Aim: find which of 9 crystals with the zinc-blende structure reaches a maximum zone-centre phonon frequency without LO shift of 174.1 cm⁻¹, give or take 10.0 cm⁻¹. Method rev-vdW-DF2, program CP2K 2026.2, one crystal at a time. I already have the mean atomic mass for each of them:

| candidate | mean atomic mass (u) |
|---|---|
| BAs | 42.87 |
| GaAs | 72.32 |
| AlAs | 50.95 |
| HfC | 95.25 |
| InAs | 94.87 |
| GePb | 139.91 |
| HfGe | 125.56 |
| TiGe | 60.25 |
| SiGe | 50.36 |

In earlier results for crystals with the zinc-blende structure, mean atomic masses and maximum zone-centre phonon frequencies without LO shift mostly move in opposite directions, a higher mean atomic mass with a lower maximum zone-centre phonon frequency without LO shift. That guides which candidate I try.

First candidate: SiGe. Its maximum zone-centre phonon frequency without LO shift comes out as 396.4 cm⁻¹.

Since the value is too high, I pick InAs, whose mean atomic mass is higher at 94.87 u. Result: 202.7 cm⁻¹.

Drawing a straight line through the last two points, I expect the target near a mean atomic mass of 101.44 u. I take HfC (95.25 u) and get 554.1 cm⁻¹.

For HfC the value went the wrong way despite its mean atomic mass, so the rule of thumb does not hold every time. The search continues. Since the value is too high, I pick GePb, whose mean atomic mass is higher at 139.91 u. Result: 168.5 cm⁻¹.

This is the crystal sought. Search finished after four runs.